For NaNbO3 (R3m), the aim is an in-plane stress of -1.759 GPa, within 0.400 GPa, and the quantity to be varied is the biaxial strain in the (0001) plane. The calculations were carried out at the PBE level in GPAW. Calculations are, however, available only at -1.5, -0.75, +0.75 and +1.5 %, so the answer must be drawn from these settings alone.

The calculation at +0.75 % returns 1.838 GPa. It is known that more stretching needs more tensile stress. As the result obtained so far is too high, the search moves accordingly to -0.75 %, where the value is -1.950 GPa. This agrees with the target of -1.759 GPa to within the tolerance, and the search ends after two runs.